We want the strain along [0001] under uniaxial stress at which the mean nearest-neighbour distance of Cd6TeSe5 (R3) comes to 2.6492 Å, give or take 0.0007 Å, and we are finding it with PET-OMAD-S in UPET. For now, the set of settings we can run is limited to 0, +1, +2 and +3 %.

At 0 %, the starting point, the result is 2.6474 Å. So far the result is too low. Since stretching a crystal usually moves its atoms apart, we moved to +2 % next, and that gave 2.6535 Å. From the last two points, a straight line hits the target at roughly +0.6 %. The closest setting on offer is +1 %, with a result of 2.6511 Å. Between the neighbouring settings 0 % and +1 % lies the target of 2.6492 Å, and neither result lands within the tolerance. The nearest is 0 % at 2.6474 Å. For reference, a straight line through both results hits 2.6492 Å at about +0.5 %.